Adjusting biaxial strain in the (001) plane to reach a chosen mean nearest-neighbour distance in Si3GeC2 (I-4m2)

Calculations with LDA in VASP were used to find the biaxial strain in the (001) plane that brought the mean nearest-neighbour distance of Si3GeC2 (I-4m2) to 1.9551 Å, within 0.0020 Å. Settings available for the runs: -4.5, -3, -1.5 and 0 %. Nothing in between could be run.

The series began at 0 %, with a result of 1.9798 Å. Result too high. Because stretching a crystal usually moves its atoms apart, the search moved to -3 %, which returned 1.9543 Å. Target reached at -3 % with 1.9543 Å, after two runs. An interpolation between the runs put the exact value of 1.9551 Å at about -2.91 %.